Task: among 11 crystals of two elements, find one with a basal-plane phonon-limited resistivity at 300 K of 3.6 μΩ cm, within 0.5 μΩ cm. Method: PBEsol. Program: the unnamed code. One candidate per run. The candidates and their Fermi velocity, as known from earlier calculations, are as follows.

| candidate | structure | mean Fermi velocity (×10⁵ m/s) |
|---|---|---|
| PtTe2 | CdI2 type | 5.76 |
| IrW | P4/mmm | 7.99 |
| Ta2Nb | CdI2 type | 3.91 |
| TaNi3 | I4/mmm | 4.37 |
| NiIr3 | P4/mmm | 4.07 |
| TiW2 | I4/mmm | 4.47 |
| Ni2Si | I4/mmm | 6.42 |
| ZnPt | P4/mmm | 11.41 |
| Au3Pt | P-6m2 | 9.13 |
| Ta2Mo | I4/mmm | 5.07 |
| Nb2W | I4/mmm | 5.45 |

For crystals of two elements, earlier results link Fermi velocity and basal-plane phonon-limited resistivity at 300 K. A higher Fermi velocity mostly comes with a lower basal-plane phonon-limited resistivity at 300 K. The choice below follows this.

Run 1 is for IrW. It gives 7.0 μΩ cm. The result is too high. Next is a crystal with a higher Fermi velocity: Au3Pt, with 9.13 ×10⁵ m/s. It gives 3.9 μΩ cm. It meets the target of 3.6 μΩ cm within the tolerance. The search stops after two runs.